# Finding a crystal with a given electron affinity among films with (110) faces

Suppose we want a crystal with an electron affinity of 0.367 eV, give or take 0.090 eV, among 9 films with (110) faces. We calculate the electron affinity of the candidates one by one with PBE+D3(BJ), using SIESTA. Before these calculations, the structures had been relaxed with another method, PBEsol.

We begin with what earlier calculations tell us: the band gap of every candidate, shown in the table below.

```
candidate       crystal structure                     film  band gap (eV)
MgCdSe2(110)                I-42d                    6.4 Å          2.294
In5Sb3P2(110)                   –   12 Å, P at the surface          0.399
In2AsP(110)                 I-42d                    4.2 Å          1.734
InSb(110)                       –  12 Å, Sb at the surface          0.697
KNaSe(110)           half-Heusler                   12.9 Å          1.949
In5Sb3As2(110)                  –  12 Å, As at the surface          0.550
C(110)                    diamond          3.8 Å, H-capped          3.658
In5Bi2Sb3(110)                  –  12 Å, Bi at the surface          0.599
GaAlN2(110)                P4/mmm                    4.1 Å          1.220
```

For films with (110) faces, earlier results show that the band gap and the electron affinity mostly move in opposite directions, so that a larger band gap goes with a smaller electron affinity. We used this trend to pick the next candidate.

1. Our first choice is In5Sb3P2(110), with a calculated electron affinity of 4.241 eV.
2. The result is above the target. Following the rule of thumb, we turn to a larger band gap and try MgCdSe2(110) (2.294 eV), which gives 3.576 eV.
3. Since we are above the target, we look for a larger band gap. For C(110) it is 3.658 eV, and the result is 0.325 eV.

This crystal is therefore the one we set out to find, with 0.367 eV as the target, and no further candidates needed checking.